Pressure needed to reach a target lattice parameter c in Hg3Te2Se (I-4m2)

For Hg3Te2Se (I-4m2), the question is which pressure gives a lattice parameter c of 18.804 Å, within 0.040 Å. Calculations with PBEsol, run in Quantum ESPRESSO 7.5, are used to answer it. For this question, results exist at 0, 2, 4 and 6 GPa only.

The search starts at 0 GPa, and the value there is 19.079 Å.

Because pressure usually shortens the lattice parameters, a result that is too high tells us which side to search on. The next run uses 2 GPa and gives 18.788 Å. This is within the tolerance, so the search ends here.